Which of the crystals that contain oxygen has the volume per atom we want

The question is which of 9 crystals that contain oxygen has a volume per atom of 10.71 Å³, within 0.10 Å³. I calculated the volume per atom for one candidate at a time, with SevenNet-l3i5 in SevenNet 0.13.0. The candidates and their known mean atomic mass:

```json
[
  {"candidate": "LiAlO2", "structure": "Cmmm", "mean atomic mass (u)": 16.48},
  {"candidate": "CaLaRu2O6", "structure": "Fm-3m", "mean atomic mass (u)": 47.71},
  {"candidate": "LiSiBO4", "structure": "I-4", "mean atomic mass (u)": 15.69},
  {"candidate": "LaScTaNbO8", "structure": "I-4", "mean atomic mass (u)": 48.81},
  {"candidate": "Ca3HfTiO7", "structure": "I4mm", "mean atomic mass (u)": 38.22},
  {"candidate": "ZnIn4CdO8", "structure": "F-43m", "mean atomic mass (u)": 54.65},
  {"candidate": "NaZr2BiO6", "structure": "Pmm2", "mean atomic mass (u)": 51.04},
  {"candidate": "Zr2GeO6", "structure": "Immm", "mean atomic mass (u)": 39.01},
  {"candidate": "ScNbO4", "structure": "P2_1", "mean atomic mass (u)": 33.64}
]
```

I went by a trend seen in earlier results for crystals that contain oxygen. Those with a higher mean atomic mass mostly have a larger volume per atom.

The search began with ZnIn4CdO8. That gives 13.91 Å³. The result is above the target. I moved to a crystal with a lower mean atomic mass, ScNbO4 with 33.64 u. It comes out at 11.31 Å³. Too high, so I picked LiAlO2, whose mean atomic mass is lower at 16.48 u. Its result is 10.78 Å³. With 10.78 Å³, LiAlO2 is within the tolerance. The search ended after three runs.